Which of 11 bismuth-doped crystals has a change in volume per atom of 9.04 %, within 0.10 %? I calculate the change in volume per atom one candidate at a time with r2SCAN in the unnamed plane-wave code. Earlier calculations give the distance to the site's neighbours of each candidate:

```json
[
  {"candidate": "Hf4TiC2N3", "crystal structure": "R3m", "defect": "Bi-doped, cell of 30 atoms", "mean distance to neighbours (Å)": 2.447},
  {"candidate": "Ga2Se3", "crystal structure": "Cc", "defect": "Bi-doped, cell of 50 atoms", "mean distance to neighbours (Å)": 2.705},
  {"candidate": "CdSnO3", "crystal structure": "R-3", "defect": "Bi-doped, cell of 40 atoms", "mean distance to neighbours (Å)": 2.225},
  {"candidate": "CaSiO3", "crystal structure": "cubic perovskite", "defect": "Bi-doped, cell of 40 atoms", "mean distance to neighbours (Å)": 2.041},
  {"candidate": "Ti5Sn3", "crystal structure": "P6_3/mcm", "defect": "Bi-doped, cell of 32 atoms", "mean distance to neighbours (Å)": 2.964},
  {"candidate": "Sb4Te4SeS", "crystal structure": "P1", "defect": "Bi-doped, cell of 30 atoms", "mean distance to neighbours (Å)": 3.034},
  {"candidate": "W2Mo3Si3", "crystal structure": "Ibam", "defect": "Bi-doped, cell of 32 atoms", "mean distance to neighbours (Å)": 2.716},
  {"candidate": "CuAuSn2", "crystal structure": "P-6m2", "defect": "Bi-doped, cell of 32 atoms", "mean distance to neighbours (Å)": 2.937},
  {"candidate": "SrSnB2O6", "crystal structure": "R-3", "defect": "Bi-doped, cell of 40 atoms", "mean distance to neighbours (Å)": 2.222},
  {"candidate": "TiZnO3", "crystal structure": "R3c", "defect": "Bi-doped, cell of 40 atoms", "mean distance to neighbours (Å)": 2.141},
  {"candidate": "ZnCuAgSnSe4", "crystal structure": "I-4", "defect": "Bi-doped, cell of 32 atoms", "mean distance to neighbours (Å)": 2.764}
]
```

I rely on a trend from earlier results for bismuth-doped crystals: those whose distance to the site's neighbours is larger mostly have a change in volume per atom that is smaller.

Starting with Bi-doped Ga2Se3, I obtain 1.12 %.

Since the value falls short, I move to a smaller distance to the site's neighbours and choose Bi-doped CaSiO3 (2.041 Å). The result is 9.10 %.

At 9.10 %, Bi-doped CaSiO3 meets the target of 9.04 %, after two runs.